**Memo: which of the films that contain oxygen meets the wanted ionisation energy**

I am looking for a crystal among 10 films that contain oxygen whose ionisation energy is 6.9 eV, give or take 0.1 eV. Each candidate is calculated separately with HSE06 in VASP 6.6.1. Before these calculations, all structures had been relaxed with PBE.

The candidates and their band gaps, taken from earlier calculations, are listed below.

```
candidate       crystal structure    film  band gap (eV)
SnO2(100)                    Pbcn   4.8 Å          2.647
ZnWO4(001)                   P2/c   7.5 Å          4.182
Bi2SeO2(100)               I4/mmm   7.9 Å          2.203
HfO2(001)                I4_1/amd  10.6 Å          5.107
ZrHfO4(100)                 I-4m2   4.0 Å          6.126
NbCuO3(100)                  C2/m   5.1 Å          3.102
MgCd2O3(11-20)               P3m1   7.0 Å          2.312
PbSb2O6(11-20)              P-31m   5.4 Å          3.918
SrBiBrO2(100)                Cmcm   8.8 Å          2.353
LaLuO3(11-20)                P3m1   5.6 Å          3.535
```

Earlier results for films that contain oxygen show that those with a larger band gap mostly have a higher ionisation energy. I used this to guide the choice.

I began with ZrHfO4(100). Its ionisation energy comes out as 8.4 eV. That is too high, so the next candidate should have a smaller band gap. I chose HfO2(001), whose band gap is 5.107 eV. It gives 6.9 eV. That matches the target of 6.9 eV, and the search ends after two runs.